Screening crystals that contain aluminium for a target transverse speed of sound

We have 9 crystals that contain aluminium and want one whose transverse speed of sound is 3.679 km/s, give or take 0.060 km/s. The transverse speed of sound is calculated with MACE at the MACE-MPA-0 level, one crystal at a time. Earlier calculations give the volume per atom for every candidate, as shown here.

| candidate | structure | volume per atom (Å³) |
|---|---|---|
| CrAlMoC | P6_3mc | 12.16 |
| Al4Ni2RhIr | Pmm2 | 12.90 |
| Ba10Al10InPb | Pmm2 | 32.85 |
| Al8CoNiIr2 | C222 | 15.17 |
| TaCrAlC | P6_3mc | 12.97 |
| Al2CoPt | Heusler | 13.12 |
| Al3InSbAs3 | R3m | 26.25 |
| Al3CoNiPt | C2/m | 12.84 |
| ScAlAsN | P3m1 | 18.26 |

A helpful pattern from earlier results on crystals that contain aluminium is that a larger volume per atom usually comes with a lower transverse speed of sound. We follow it when choosing.

The search starts with ScAlAsN, for which we obtain 2.203 km/s. That is too low, so we pick a crystal with a smaller volume per atom: CrAlMoC, whose volume per atom is 12.16 Å³. It gives 3.925 km/s. Fitting a straight line to the last two results, we expect the target near a volume per atom of 13.03 Å³. We try TaCrAlC, the nearest remaining candidate at 12.97 Å³, and get 3.658 km/s. That is close enough to the target of 3.679 km/s, so the search ends with this crystal.